Here is our question. At which biaxial strain in the (0001) plane does the mean nearest-neighbour distance of ZnCdSe2 (R3m) reach 2.5004 Å, within 0.0010 Å? We answer it with Stillinger-Weber calculations in LAMMPS 22 Jul 2025. Only the following settings can be chosen for a run: 0, +1, +2 and +3 %.

Let us start with 0 %. The result is 2.4940 Å. The current value is too low. Here the physics helps, since stretching a crystal usually moves its atoms apart. The next setting is therefore +2 %. It gives 2.5078 Å. From the last two runs, a linear estimate gives about +0.9 %. The nearest available setting is +1 %. It yields 2.5008 Å. This is within the tolerance. So the search stops here.